## Finding the biaxial strain in the (0001) plane that gives Al3Ga2InN6 (P3m1) a chosen mean nearest-neighbour distance

The mean nearest-neighbour distance of Al3Ga2InN6 (P3m1) is to be brought to 1.9097 Å, within 0.0008 Å, by varying the biaxial strain in the (0001) plane. Each run is a PBEsol calculation in VASP. Only the settings -2.25, -1.5, -0.75 and 0 % are available for runs.

The search starts at 0 %, which gives 1.9249 Å.

−0.75 % is chosen next, because the value is too high and stretching a crystal usually moves its atoms apart. It gives 1.9199 Å.

By a straight line through the last two points, the target lies at about −2.28 %. −2.25 % is nearest and gives 1.9094 Å.

This lies within the tolerance of the target, so no further run is needed. Total: three runs.